An estimated Vickers hardness of 3.8 GPa, within 0.2 GPa, is sought among 12 crystals that contain gallium. Candidates are calculated one after another with PET-OMAD-S in UPET. The mean nearest-neighbour distance of every candidate is known from earlier calculations. It is listed in the following table.

\begin{tabular}{lrr}
\hline
candidate & structure & mean nearest-neighbour distance (Å) \\
\hline
Al2Ga3InN6 & Cm & 1.93 \\
GaIn3N4 & P-4m2 & 2.09 \\
Al3GaAs2P2 & Pm & 2.39 \\
Ga3InSb3P & R3m & 2.53 \\
Ga3InP4 & P-43m & 2.39 \\
AlGaIn2Sb2As2 & Cm & 2.57 \\
Ga4In2SbAs3P2 & P1 & 2.43 \\
GaIn2P3 & I-4m2 & 2.46 \\
GaIn3As3N & Pmm2 & 2.42 \\
GaIn4BAs6 & Cm & 2.43 \\
Ga4Sb3P & Pmm2 & 2.51 \\
Ga2InAs3 & Imm2 & 2.48 \\
\hline
\end{tabular}

In crystals that contain gallium, the mean nearest-neighbour distance and the estimated Vickers hardness mostly move in opposite directions, as earlier results show. Those with a larger mean nearest-neighbour distance thus tend to have a lower estimated Vickers hardness. This guided the search.

The first calculation, for Ga3InP4, gives 5.9 GPa.

This lies above the target. A larger mean nearest-neighbour distance is needed. Ga3InSb3P has 2.53 Å and gives 3.9 GPa.

This is the crystal that was looked for. No further crystals were checked.